# Using the biaxial strain in the (0001) plane to reach a given density for CoSn (P6/mmm)

Using MACE with MACE-MPA-0, we search for the biaxial strain in the (0001) plane at which the density of CoSn (P6/mmm) equals 8.285 g/cm³ within 0.020 g/cm³. The runs are restricted to 0, +1.2, +2.4 and +3.6 %, and no other settings can be used.

Starting at 0 %, we obtain 8.748 g/cm³.

The value so far is too high. Since stretching a crystal usually lowers its density, the next setting should be +1.2 %, which gives 8.595 g/cm³.

From a straight line through the two most recent points, the target lies near +3.6 %. At +3.6 %, the nearest available setting, the result is 8.299 g/cm³.

As this falls within the tolerance, we stop the search, having made three runs in total.